Point defects in crystals that contain indium screened by defect formation energy

Of 8 point defects in crystals that contain indium, one with a defect formation energy of 5.60 eV, within 0.20 eV, is sought. Each candidate is calculated in turn with SevenNet-l3i5+D3(BJ) in SevenNet 0.13.0. Outward shift of the neighbours of the candidates, from earlier calculations:

| candidate | crystal structure | defect | mean outward shift of neighbours (Å) |
|---|---|---|---|
| AlInO3 | R3c | O vacancy, cell of 39 atoms | -0.016 |
| MgGaInO4 | R3m | Mg vacancy, cell of 27 atoms | 0.116 |
| In3AsP2 | I-4m2 | As vacancy, cell of 29 atoms | -0.512 |
| Sc2Al2InN5 | R3m | Al-on-In antisite, cell of 40 atoms | -0.147 |
| Ga2In2Se3S | P3m1 | Ga vacancy (next to 1 Ga and 3 Se), cell of 31 atoms | 0.049 |
| GaInCu2O4 | Pmma | In vacancy, cell of 31 atoms | 0.046 |
| AlIn4Sb2P3 | R3m | Al-on-In antisite (site 2 of 4), cell of 30 atoms | -0.169 |
| In4PN3 | P-43m | P vacancy, cell of 31 atoms | -0.295 |

Earlier results for point defects in crystals that contain indium show that those with a larger outward shift of the neighbours mostly have a higher defect formation energy. This guides the choice among the candidates.

First, the As vacancy in In3AsP2. Result: 1.98 eV.

Too low. Next candidate, larger in outward shift of the neighbours: the P vacancy in In4PN3 (-0.295 Å), with 1.35 eV.

Against the rule of thumb, the P vacancy in In4PN3 moved the result away from the target. Outward shift of the neighbours alone does not decide, and the search goes on. Since the last result is too low, the next candidate has a larger outward shift of the neighbours: the O vacancy in AlInO3, at -0.016 Å, giving 5.40 eV.

This meets the target of 5.60 eV, so the search ends with this crystal.